Tuning the in-plane stress of Si3Ge2Sn3C4 (Cm) by biaxial strain in the (001) plane

Aim: the biaxial strain in the (001) plane that brings the in-plane stress of Si3Ge2Sn3C4 (Cm) to 3.918 GPa, within 0.400 GPa. Method: r2SCAN in VASP. My calculations are restricted to the settings -1.6, -0.8, +0.8 and +1.6 %, so I cannot evaluate any value in between.

My first calculation is at +0.8 %, with a result of 1.899 GPa.
The last run left the value too low. Given that more stretching needs more tensile stress, the next setting should be +1.6 %. With it I get 3.685 GPa.
That meets the target of 3.918 GPa within the tolerance, and the search ends after two runs.